## Al5Ga2As5P2 (R3m): finding the strain along [1-100] under uniaxial stress that gives a chosen mean nearest-neighbour distance

This section determines the strain along [1-100] under uniaxial stress at which Al5Ga2As5P2 (R3m) attains a mean nearest-neighbour distance of 2.4224 Å, with a tolerance of 0.0020 Å. All runs use PET-MAD-S 1.6 in UPET 0.3.1. Runs are possible at -4.5, -3, -1.5 and 0 % and at no other setting.

The first run, at -4.5 %, gives 2.3903 Å. The current value is too low. Since stretching a crystal usually moves its atoms apart, the setting should move accordingly. The next run uses -1.5 %. Its value is 2.4109 Å. A linear estimate from the last two runs puts the target near +0.2 %. We run at 0 %, the closest available setting, and obtain 2.4212 Å. At 0 %, the value of 2.4212 Å lies within the tolerance. The search ends after three runs.

For reference, the next table records every run in this section. The rows follow the order in which the runs were made.

| strain (%) | mean nearest-neighbour distance (Å) |
|---|---|
| -4.5 | 2.3903 |
| -1.5 | 2.4109 |
| 0 | 2.4212 |